**Screening crystals of space group Pm for a target volume per atom**

We search 9 crystals of space group Pm for a volume per atom of 26.02 Å³, within 0.60 Å³. One candidate is calculated at a time, with PBEsol in VASP 6.6.1. Known mean atomic mass of each candidate:

```json
[
  {"candidate": "TiNi2PdGe4", "mean atomic mass (u)": 70},
  {"candidate": "Rb2Se2SN2O3", "mean atomic mass (u)": 44},
  {"candidate": "NiPt2RuSi4", "mean atomic mass (u)": 83},
  {"candidate": "Mg2CdCuO4", "mean atomic mass (u)": 36},
  {"candidate": "HfTaN", "mean atomic mass (u)": 124},
  {"candidate": "Al2GaBN4", "mean atomic mass (u)": 24},
  {"candidate": "YScAl4N6", "mean atomic mass (u)": 27},
  {"candidate": "GaIn3As3P", "mean atomic mass (u)": 84},
  {"candidate": "SiGeSn4N8", "mean atomic mass (u)": 49}
]
```

For crystals of space group Pm, earlier results link the two properties. Those with a higher mean atomic mass mostly have a larger volume per atom. The next candidate is chosen on this basis.

1. The search begins with Al2GaBN4, which gives 9.48 Å³.
2. This is too low. So a crystal with a higher mean atomic mass is next: GaIn3As3P, with 84 u. It gives 26.07 Å³.

Result: GaIn3As3P, with 26.07 Å³. This meets the target of 26.02 Å³.